We search 12 crystals that contain antimony for a formation energy of -0.957 eV/atom, within 0.070 eV/atom, calculating one candidate after another with PBE+U in VASP 6.6.1. The mean atomic mass of each candidate is already known and listed here.

| candidate | structure | mean atomic mass (u) |
|---|---|---|
| EuPtSb | Pnma | 156.3 |
| Sm2Eu3Sb3 | P6_3/mcm | 140.2 |
| Cr3SbF12 | Im-3m | 31.6 |
| Eu3ZrBi3Sb2 | P6_3/mcm | 157.5 |
| Na3V2SbO6 | C2/m | 32.4 |
| Cr3Cu2SbO8 | R-3m | 38.1 |
| CoNi3Sb4O12 | P-1 | 45.7 |
| Mn2FeSbO6 | P2_1/c | 38.3 |
| Mn6FeSbO12 | Cm | 35.0 |
| Ba5Co2SbO10 | P1 | 60.3 |
| RbNiSbO4 | R-3 | 47.1 |
| Gd3Ni8Sb4 | Fm-3m | 95.2 |

The choice follows a trend seen for crystals that contain antimony. Earlier results show that a higher mean atomic mass mostly comes with a higher formation energy.

1. The first candidate is Ba5Co2SbO10, and its formation energy comes out as -2.437 eV/atom.
2. Too low. We move to a higher mean atomic mass and take Eu3ZrBi3Sb2, with 157.5 u, which gives -0.676 eV/atom.
3. The linear estimate from the last two results is a mean atomic mass of about 142.0 u. Of those left, Sm2Eu3Sb3 is nearest at 140.2 u: -0.945 eV/atom.

So this crystal is the one we were looking for.